The question is which of 13 crystals that contain molybdenum has a volume per atom of 10.982 Å³. A tolerance of 0.200 Å³ is allowed. Each candidate is calculated one at a time with r2SCAN in the unnamed plane-wave code.

Below, each candidate appears with its known mean atomic mass.

| candidate | mean atomic mass (u) |
|---|---|
| Ta5W4Mo (P4/mmm) | 173.6 |
| NbWMo (P3m1) | 124.2 |
| Ta3MoC4 (Pmmm) | 85.9 |
| NbMo2Si6 (C222) | 50.4 |
| MoO2 (rutile) | 42.6 |
| RuW2MoC4 (Pmm2) | 76.6 |
| W2MoSi4Ge2 (Fmm2) | 80.1 |
| Ti4Mo2CN (P-3m1) | 51.2 |
| WMoSi3Ge (Amm2) | 72.8 |
| TiMo2SnTe8 (C2/m) | 114.9 |
| ZrTaMo2Si4 (Pmm2) | 72.1 |
| Ta3MoC2 (P3m1) | 110.5 |
| NbMo2 (cubic Laves) | 94.9 |

We limit the rule to crystals that contain molybdenum. For these, earlier results show that a higher mean atomic mass mostly means a larger volume per atom. The next candidate is chosen accordingly. We start with W2MoSi4Ge2. The result is 13.953 Å³. This is too high. So a crystal with a lower mean atomic mass comes next. That is Ti4Mo2CN, with a mean atomic mass of 51.2 u. It gives 13.265 Å³. The value is too high. We choose MoO2, whose mean atomic mass is lower, at 42.6 u. It returns 10.901 Å³. This crystal meets the target of 10.982 Å³. The search stops here.